In3B3AsP5 (P3m1): the strain along [0001] under uniaxial stress is sought at which the mean nearest-neighbour distance equals 2.1972 Å within 0.0006 Å. Runs use MACE-MPA-0 in MACE. Runs are available only at -2, -1, 0, +1 and +2 %.

At 0 % the result is 2.1930 Å. Stretching a crystal usually moves its atoms apart. With the value too low, the next run uses +1 % and gives 2.1957 Å. From a straight line through the two latest results, the target is expected near +1.6 %. At +2 %, the nearest setting available, the result is 2.1985 Å. No setting meets the tolerance. The target 2.1972 Å lies between the results of the neighbouring settings +1 % and +2 %, but neither is close enough. The closest is +2 %, at 2.1985 Å. Linear interpolation between the two reaches the target at about +1.5 %.